Calculations at the PBEsol level in VASP were used to locate the biaxial strain in the (001) plane at which HfO2 (P2_1/c) attains a strain normal to the plane of 2.35 %, to within 0.20 %. Runs can be carried out only at -2.4, -1.2, +1.2 and +2.4 %, with no intermediate settings.

At -1.2 %, the initial run returns 1.16 %. So far the value is too low. It is known that a crystal that is stretched in a plane usually gets thinner across it, and the search therefore continues with -2.4 %, for which we obtain 2.44 %.

This value is within the tolerance, so the search ends after two runs. Interpolation between the runs places the setting for exactly 2.35 % at roughly -2.32 %.